## Picking a crystal from films with (0001) faces that contain oxygen by its surface energy

Goal: find which of 9 films with (0001) faces that contain oxygen comes to a surface energy of 2.04 J/m², within 0.03 J/m². I ran SevenNet-l3i5+D3(BJ) in SevenNet, one candidate after another.

The mean nearest-neighbour distance of each candidate is already known from earlier calculations, and I list it in the table below.

```
candidate     crystal structure    film  mean nearest-neighbour distance (Å)
In2O3(0001)                R-3c   7.3 Å                               2.0811
Ga2O3(0001)                R-3c   9.0 Å                               1.8882
AlGaO3(0001)                R-3   8.9 Å                               1.8614
La2O3(0001)               P-3m1   6.2 Å                               2.4216
SiO2(0001)               P3_221  16.4 Å                               1.6082
GaInO3(0001)                R-3  14.1 Å                               1.9995
Al2O3(0001)                R-3c   8.7 Å                               1.7969
ScInO3(0001)                R-3  19.4 Å                               2.0787
Y2O3(0001)                 R-3c   7.5 Å                               2.1677
```

I chose the next candidate using a trend from earlier results for films with (0001) faces that contain oxygen: where the mean nearest-neighbour distance is larger, the surface energy is mostly lower.

The search starts at AlGaO3(0001), whose surface energy is 1.29 J/m².

That is too low, so next is a crystal with a smaller mean nearest-neighbour distance: SiO2(0001), with 1.6082 Å. It gives 2.40 J/m².

Above the target, so I went to a larger mean nearest-neighbour distance. Al2O3(0001) (1.7969 Å) gives 2.03 J/m².

This crystal is the match, and the search is finished after three runs.